Finding the biaxial strain in its plane that gives ZrHf4Se10 (single layer) the film height we want

The question here is simple: which biaxial strain in its plane gives ZrHf4Se10 (single layer) a film height of 3.137 Å, to within 0.008 Å? We answer it step by step with PBEsol calculations in CP2K 2026.2. We are limited to a fixed set of settings here, namely 0, +1.2, +2.4 and +4.8 %, so no other values can be chosen.

A first run at 0 % returns 3.180 Å.

Our first run sat at one end of the range of settings, and the value it gave was too high. The only way forward is towards the other end, so we try +1.2 % next and obtain 3.141 Å. That falls within the tolerance, and the search is complete.